At which pressure does the lattice parameter a of Sr2HfTiO6 (P4/mmm) come to 3.97 Å, within 0.01 Å? We answer this with calculations using PBEsol in VASP. The settings available for the runs were 0, 2.5, 5 and 10 GPa, and no others.

At 2.5 GPa, the first calculation gives 4.00 Å. The value so far is too high. Since pressure usually shortens the lattice parameters, the next setting should lie on the side that corrects this, so we try 10 GPa, which gives 3.95 Å.

A straight line through the last two runs reaches the target at about 7.0 GPa. The nearest available setting is 5 GPa, which gives 3.98 Å. With this result inside the tolerance, we can stop the search.

To keep track of them, the runs are listed here in the same order in which they were done.

| pressure (GPa) | a (Å) |
|---|---|
| 2.5 | 4.00 |
| 10 | 3.95 |
| 5 | 3.98 |